# Adjusting the thickness of a film with (11-20) faces to set the density of states near the Fermi level of AgRu (WC type)

The question was at which thickness of a film with (11-20) faces the density of states near the Fermi level of AgRu (WC type) would reach 1.729 states/eV per atom, within 0.030 states/eV per atom. Calculations with PBE in VASP were used to answer it. No settings other than 4, 5.4, 6.7 and 8.1 Å could be used for the runs.

The value obtained in the first run, at 5.4 Å, was 1.187 states/eV per atom.

The value was too low. Since one run alone did not indicate the direction, a second one followed at 6.7 Å, giving 1.069 states/eV per atom.

The change had moved the value away from the target. The search therefore turned to the other side, at 4 Å, which gave 1.727 states/eV per atom.

This lay within the tolerance of the target, and the search ended there after three runs.